Candidates are taken from 10 crystals that contain aluminium and calculated one by one with the unnamed plane-wave code at the r2SCAN level, until one has a basal-plane lattice thermal conductivity at 300 K within 2 W/(m K) of 24 W/(m K).

The following table lists the known mean atomic mass of each candidate.

```
candidate,mean atomic mass (u)
Al5As3P2 (R3m),42.2
LiAlO2 (P4_12_12),16.5
Al2GaInP4 (P3m1),45.3
Al2GaIn2N5 (R3m),42.3
AlIn3As4 (P3m1),83.9
AlIn3Sb4 (P3m1),107.3
Al6AsN5 (P31m),25.6
Al2Ga3Sb5 (R3m),87.2
AlIn2Sb2As (P3m1),95.8
AlIn3P4 (P3m1),61.9
```

For crystals that contain aluminium, earlier results indicate that the basal-plane lattice thermal conductivity at 300 K is mostly lower where the mean atomic mass is higher. Candidates are selected accordingly.

The first candidate is Al2Ga3Sb5. Its basal-plane lattice thermal conductivity at 300 K is 38 W/(m K). Above target. A candidate with a higher mean atomic mass is taken: AlIn3Sb4, mean atomic mass = 107.3 u, giving 13 W/(m K). Linear estimate from the last two results: mean atomic mass ≈ 98.5 u. Nearest remaining candidate: AlIn2Sb2As (95.8 u), result 14 W/(m K). Status: no match. Expected mean atomic mass range, from the results so far and the search rule: 87.2 u to 95.8 u. Untried candidates in that range: none. Closest result: AlIn2Sb2As, with 14 W/(m K).